Let's find the share of Sc replaced by La at which the shear modulus of ScAs (rock salt) hits 46 GPa, within 1 GPa. We use Quantum ESPRESSO with PBEsol for each run. The list of possible settings is short: 0, 25, 50 and 100 %. Nothing outside that list can be run.

At 0 %, our first calculation comes out at 57 GPa. Since the first run sat at one end of the range and its value was already too high, there is only one direction left to go. So we move to 50 %, which gives 45 GPa. Close enough, so no further runs are needed. Interpolating between the runs, the value of exactly 46 GPa would sit at about 45.8 %.